Crystals that contain titanium: finding a crystal by its volume per atom

Among 11 crystals that contain titanium, find one with a volume per atom of 16.05 Å³ to within 0.50 Å³. Each candidate needs its own PBE calculation in VASP.

The mean atomic mass of each candidate is known in advance. Here it is.

```
candidate	mean atomic mass (u)
Ti3Al4Ni (Im-3m)	38.8
NaTi3Bi2 (P6/mmm)	97.4
TiHg3Sb2 (P6/mmm)	148.9
Ti2NbC3 (P-6m2)	37.4
Ti4Ru (Fmmm)	58.5
TiGeSe4 (P-3m1)	72.7
BaTiO3 (Pm)	46.6
Ti3PdSi (P4/mmm)	55.6
TiBr (CsCl type)	63.9
TiOs (CsCl type)	119.0
TiMoSe3 (cubic perovskite)	76.1
```

Among crystals that contain titanium, a higher mean atomic mass mostly goes with a larger volume per atom. We use this to choose the next candidate. Our first choice is TiGeSe4. The calculation gives 25.22 Å³. A lower mean atomic mass should bring the value down. So we try Ti2NbC3, at 37.4 u. The result is 12.48 Å³. Drawing a straight line through the last two results suggests a mean atomic mass of about 47.3 u. Next is BaTiO3, which comes nearest with 46.6 u. It returns 13.66 Å³. The last two results, joined by a straight line, point to a mean atomic mass of roughly 65.2 u. Next: TiBr (63.9 u), result 17.60 Å³. A straight line through the last two results puts the target at a mean atomic mass of about 57.1 u. Of the candidates left, Ti4Ru comes nearest, at 58.5 u, and it gave 16.33 Å³. That is the crystal we wanted. It took five runs.